Which strain along [111] under uniaxial stress brings the minimum direct gap of AlB3N4 (P-43m) to 3.285 eV? We accept results within 0.008 eV. Each run is done with PySCF 2.15.1 at the PBEsol level. The crystal structures were relaxed beforehand with PBE. Runs are only possible at 0, +1.5, +3 and +4.5 %.

Run 1 is at +3 % and gives 3.327 eV. The result lies above the target. A second run at 0 % should show the direction. It gives 3.442 eV. Drawing a straight line through the last two results gives about +4.1 %. The next run is at +4.5 %, the nearest option. The result is 3.283 eV. This matches 3.285 eV within the tolerance. No further runs are needed.